The task is to pick, from 9 films that contain tantalum, the one whose density of states near the Fermi level is 0.582 states/eV per atom within 0.010 states/eV per atom. We work through the candidates one by one, using optB88-vdW in CP2K.

The following table collects the mean nearest-neighbour distance of each candidate from earlier calculations.

\begin{tabular}{lrr}
\hline
candidate & film & mean nearest-neighbour distance (Å) \\
\hline
Ta3Nb2C5(110) & 8 Å, Nb at the surface & 2.05 \\
Ta4Nb2V3C9(001) & 14 Å, Nb at the surface & 2.13 \\
Ti2Ta3C5(110) & 8 Å, Ti at the surface & 2.02 \\
Hf2Ta4V3C9(001) & 14 Å, Hf at the surface & 2.14 \\
Ta2Ni5Pd5Si5Ge3(100) & 8 Å, Ta at the surface & 2.39 \\
Ta2VC3(001) & 14 Å, Ta at the surface & 2.14 \\
Zr2Ta3C5(110) & 8 Å, Zr at the surface & 2.06 \\
Ta4V3Mo2C9(001) & 14 Å, Mo at the surface & 2.12 \\
TaC(110) & 8 Å, Ta at the surface & 2.04 \\
\hline
\end{tabular}

When we look at earlier results for films that contain tantalum, a larger mean nearest-neighbour distance tends to go with a higher density of states near the Fermi level. That gives us a sensible way to choose. First up is Ta4V3Mo2C9(001), for which we obtain 0.492 states/eV per atom. To bring the value up toward the target, we try Ta2VC3(001), with a larger mean nearest-neighbour distance of 2.14 Å. The result is 0.592 states/eV per atom. This is within the tolerance of the target, so this crystal is the one we were looking for.